In this example we had 11 crystals that contain calcium and wanted to find one with a maximum zone-centre phonon frequency without LO shift of 2023.3 cm⁻¹, within 70.0 cm⁻¹. We calculated the maximum zone-centre phonon frequency without LO shift with PBE in Quantum ESPRESSO, one candidate at a time.

The mean atomic mass of each candidate was known beforehand and is listed below.

| candidate | mean atomic mass (u) |
|---|---|
| Ca2ZrTiO6 (P4/mmm) | 31.52 |
| CaHClO (P6_3mc) | 23.13 |
| CaCN2 (R-3m) | 20.03 |
| CaCdO2 (P4/mmm) | 46.12 |
| CaHfAl2O6 (P4/mmm) | 36.85 |
| RbKCa2F6 (Fm-3m) | 31.87 |
| CaCd2P2 (P-3m1) | 65.37 |
| CaZnCdS3 (P3m1) | 52.34 |
| Ca2ClF3 (R3m) | 28.77 |
| CaMgF4 (Cmmm) | 23.40 |
| CaLiF3 (cubic perovskite) | 20.80 |

Our choice was guided by earlier results for crystals that contain calcium. In those, a higher mean atomic mass had mostly come with a lower maximum zone-centre phonon frequency without LO shift.

We started with CaZnCdS3. Its maximum zone-centre phonon frequency without LO shift was 327.4 cm⁻¹. Since the value was too low, the next candidate needed a lower mean atomic mass. We took Ca2ClF3 (28.77 u), which gave 358.4 cm⁻¹. We were below the target. Following the rule of thumb, we tried CaCN2, whose mean atomic mass of 20.03 u is lower. The result was 2029.5 cm⁻¹. This was the crystal we had been looking for, so the search stopped here.